# Search for the share of Ga replaced by Al that sets the density of Ga3Tl3TeSe5 (Cm)

This section searches for the share of Ga replaced by Al that gives Ga3Tl3TeSe5 (Cm) a density of 6.240 g/cm³, with a tolerance of 0.030 g/cm³. All runs use r2SCAN+D4, as implemented in the unnamed code. The available settings are limited to 0, 33.3, 66.7 and 100 %.

We start at 100 %, which gives 5.784 g/cm³. The first run sat at the limit of the available settings and fell short of the target. The next run, with 66.7 %, gives 6.013 g/cm³. The last two runs, joined by a straight line, point to about 34 %. At 33.3 %, the nearest available setting, the result is 6.239 g/cm³. The target value 6.240 g/cm³ is reached within the tolerance, which ends the search.

The following table collects every run described above, ordered as they were carried out.

```
share replaced (%)  density (g/cm³)
100                           5.784
66.7                          6.013
33.3                          6.239
```